### Screening selenium-doped crystals for a chosen change in volume per atom

Out of 10 selenium-doped crystals, which one has a change in volume per atom of 3.456 % within 0.200 %? Candidates are calculated one at a time with PET-OMat-S in UPET to answer this. From earlier calculations, the distance to the site's neighbours of each candidate is already known:

```
candidate   crystal structure                      defect  mean distance to neighbours (Å)
CaSnO3                    R-3  Se-doped, cell of 40 atoms                             2.62
ZnGaNO                 Pca2_1  Se-doped, cell of 32 atoms                             2.39
LiBeAs                 P4/nmm  Se-doped, cell of 24 atoms                             2.41
Na2Mg2SbAs               Pmma  Se-doped, cell of 24 atoms                             3.17
Li3ClO                  Pm-3m  Se-doped, cell of 40 atoms                             2.68
Zn5TeS4                   R3m  Se-doped, cell of 30 atoms                             2.48
Mg3BN3               P6_3/mmc  Se-doped, cell of 56 atoms                             2.44
GaInSbAs                 P3m1  Se-doped, cell of 36 atoms                             2.72
Si2GeN4                 I-42d  Se-doped, cell of 28 atoms                             2.24
MgAgSb                 P4/nmm  Se-doped, cell of 24 atoms                             3.06
```

In earlier results for selenium-doped crystals, those with a larger distance to the site's neighbours have mostly had a smaller change in volume per atom, and this guides the choice here.

The first candidate is Se-doped MgAgSb, and its change in volume per atom comes out at -0.110 %. Being too low, this calls for a candidate with a distance to the site's neighbours that is smaller. Se-doped CaSnO3, at 2.62 Å, gives 3.591 %. That does it: Se-doped CaSnO3 gives 3.591 %, found in two runs.